This search runs through 12 crystals that contain boron one by one. It stops at a mean nearest-neighbour distance of 1.56 Å, within 0.02 Å. All calculations use rev-vdW-DF2 in CP2K. The mean atomic mass of all candidates is already at hand:

```
candidate          mean atomic mass (u)
GaB3Sb4 (Amm2)                    73.65
AlBP2 (R3m)                       24.93
AlBSeC (P3m1)                     32.19
In2B2PN3 (Cm)                     40.53
Al2B2SbN3 (P-6m2)                 29.92
HgGeB2C (Pmn2_1)                  61.37
AuBS2 (I-42d)                     67.97
GaB3P2N2 (Cm)                     24.01
BN (zinc blende)                  12.41
B2SbN (P-6m2)                     39.35
AlBPN (P3m1)                      20.69
InB3N4 (P-43m)                    25.41
```

The choice is guided by earlier results for crystals that contain boron. There, a higher mean atomic mass usually means a larger mean nearest-neighbour distance. First up: B2SbN, with a calculated mean nearest-neighbour distance of 1.94 Å. Too high. AlBPN, with a lower mean atomic mass of 20.69 u, comes next. It yields 1.92 Å. The value lies above the target. A candidate with a lower mean atomic mass is needed. BN, at 12.41 u, gives 1.57 Å. The result matches 1.56 Å. This crystal is the answer.